The question here is at which strain along [010] under uniaxial stress the volume per atom of Li2SO4 (P2_1/c) reaches 12.01 Å³, within 0.01 Å³, and we answer it with PBE calculations in VASP. The calculations can only be carried out at -3, -2, -1 and 0 %, so the answer has to come from among these settings.

Starting from 0 %, the result is 12.14 Å³.

Our current value is too high. Physics points the way here: stretching a crystal usually gives it more volume. Following that, we moved to -1 % and obtained 12.10 Å³.

The linear estimate from the last two runs is about -3.2 %. The closest setting we can use is -3 %, which yields 12.01 Å³.

This lies within the tolerance of the target, so the search ends here, after three runs.